This search varies the share of Nb replaced by Ta for Nb (bcc). The target is a volume per atom of 18.172 Å³, give or take 0.010 Å³. The calculations use PBE in GPAW 26.7.0. Runs are possible only at 0, 25, 50, 75 and 100 %.

At 75 %, the first run yields 18.226 Å³. The value is too high. With one point the direction is unclear. At 50 %, the second run gives 18.166 Å³. The result lies within the tolerance. No further runs are needed.